At which biaxial strain in the (001) plane would the volume per atom of Hf2Ge (I4/mcm) come to 18.865 Å³, within 0.070 Å³? We answered this with r2SCAN runs in the unnamed code. The search was limited to the settings for which runs were possible, namely -2.4, -1.2, 0, +1.2 and +2.4 %.

The search began at +2.4 %, with a result of 19.896 Å³. The value was too high. Since stretching a crystal usually gives it more volume, the next run used 0 %, which gave 19.194 Å³. A straight line through the last two runs reached the target at about -1.1 %. The nearest available setting was -1.2 %, which gave 18.856 Å³. It was within the tolerance, so the search stopped there.

All runs are collected in the following table in the order they were carried out.

```
strain (%)  volume per atom (Å³)
2.4                       19.896
0                         19.194
-1.2                      18.856
```